**A crystal with a target density among crystals of two elements**

Among 9 crystals of two elements, a crystal with a density of 7.467 g/cm³ is sought, with a tolerance of 0.100 g/cm³. Each candidate is calculated in turn, using rev-vdW-DF2 in Quantum ESPRESSO 7.5.

The mean atomic mass of each candidate is already known and listed below.

| candidate | structure | mean atomic mass (u) |
|---|---|---|
| BP | P-6m2 | 21 |
| PbS | NiAs type | 120 |
| SnTe | Cmc2_1 | 123 |
| PbSe | NiAs type | 143 |
| CoTe2 | Pa-3 | 105 |
| TiN | rock salt | 31 |
| Al2Au | antifluorite | 84 |
| GaSe | P6_3/mmc | 74 |
| HgF | I4/mmm | 110 |

Earlier results for crystals of two elements point to a relation between mean atomic mass and density. A higher mean atomic mass mostly comes with a higher density. The search is guided by this relation.

Beginning with TiN, the calculated density is 5.427 g/cm³. Since the result is too low, Al2Au is chosen next for its higher mean atomic mass of 84 u. It yields 7.529 g/cm³. The result meets the target of 7.467 g/cm³ within the tolerance. This crystal is the one sought, and the search ends after two runs.